Adjusting the mean nearest-neighbour distance of WSe2 (P6_3/mmc) by share of Se replaced by S

Calculations with rev-vdW-DF2 in VASP 6.6.1 are carried out at several settings of share of Se replaced by S in order to determine where the mean nearest-neighbour distance of WSe2 (P6_3/mmc) reaches 2.4420 Å, within 0.0060 Å. Runs can be carried out at 0, 12.5, 50, 87.5 and 100 % only.

A first calculation is carried out at 50 %. It gives 2.4568 Å. This is too high. Since a single run does not show in which direction to move, a second run is made at 0 %, giving 2.5460 Å. Since the previous step led away from the target, the setting is moved to the other side, to 100 %, where the result is 2.4164 Å. A linear estimate based on the last two results places the target near 80 %. The run is made at the closest available setting, 87.5 %, and yields 2.4259 Å. The target of 2.4420 Å lies between the results for 50 % and 87.5 %, which are neighbouring settings, but neither result is within the tolerance. The closer of the two is 50 %, with 2.4568 Å. Linear interpolation between the two results places the target at about 68 %.